This search looked for a crystal among 12 crystals of space group P4/mmm whose minimum direct gap came to 1.4 eV within 0.1 eV, calculating each candidate in turn with AM05 in SIESTA.

The formation energy of each candidate was known from earlier calculations and is listed in the table below.

```
candidate,formation energy (eV/atom)
Sr2InAgO4,-1.821
KGeI2Br,-1.047
BaSr2Zr3O9,-3.456
Sr2ZrPbO6,-2.483
SrTi2PbO6,-2.823
BaTi2PbO6,-2.802
CaTi2PbO6,-2.782
CsPbIBr2,-1.401
CsPbICl2,-1.498
BaSr2Hf3O9,-3.542
CsPbIF2,-1.998
Sr2ZrTiO6,-3.290
```

Since earlier results for crystals of space group P4/mmm had mostly paired a higher formation energy with a smaller minimum direct gap, this relation was used to pick the next candidate.

CsPbIF2 was calculated first and gave 2.0 eV. The value lay above the target. CsPbICl2, with a higher formation energy of -1.498 eV/atom, was calculated next and gave 1.5 eV. This crystal met the tolerance, and the search stopped after two runs.